# Screening crystals of four elements for a target band gap

Task: among 16 crystals of four elements, find one with a band gap of 1.9 eV ± 0.1 eV. Each candidate is calculated separately with PBE in GPAW. For every candidate, the formation energy is already available from previous calculations and is listed below.

```
candidate           formation energy (eV/atom)
Zn2Cd2SeS3 (Fmm2)                        -0.70
Mg5Zn3SeS7 (P3m1)                        -1.17
GaInTeSe (P2/m)                          -0.30
Na2NbZnO4 (P-6m2)                        -1.79
Cs2TaNbO6 (Fm-3m)                        -2.30
Li2ScBiS4 (C2/m)                         -1.25
Si7GeSn2C2 (Cm)                           0.43
K2FeCuF6 (P4/mmm)                        -2.24
Zr2HfMoO8 (P-4m2)                        -2.94
Co3PtSi3Ge (R3)                          -0.39
Y6TaNbO14 (C2/m)                         -3.39
Cs2Sn2I3Cl3 (Pmmm)                       -1.26
Cd3CoSeS3 (Amm2)                         -0.45
HfSi2GeO8 (P-1)                          -2.42
Cs2TlBiF6 (Fm-3m)                        -2.44
SrCaTi2O6 (P4/mmm)                       -3.09
```

Guide for the choice: in earlier results for crystals of four elements, the band gap was mostly smaller where the formation energy was higher.

The first candidate is Zn2Cd2SeS3, with a band gap of 1.1 eV. Below the target. Next is Li2ScBiS4, whose formation energy is lower at -1.25 eV/atom, with a result of 1.6 eV. A straight line through the last two results puts the target at a formation energy of about -1.58 eV/atom. Nearest among the rest is Na2NbZnO4 (-1.79 eV/atom), which gives 0.0 eV. Na2NbZnO4 breaks the rule of thumb: its result lies further from the target, so more than the formation energy plays a part. Since that is too low, Y6TaNbO14, with a lower formation energy of -3.39 eV/atom, is next. Result: 3.0 eV. Linear estimate: formation energy ≈ -2.80 eV/atom. Closest remaining candidate: Zr2HfMoO8, at -2.94 eV/atom. Result: 0.4 eV. From the last two results, a linear estimate puts the target near a formation energy of -3.20 eV/atom. The next candidate is therefore SrCaTi2O6, with -3.09 eV/atom. It gives 1.9 eV. It meets the target 1.9 eV, and the search ends with this crystal.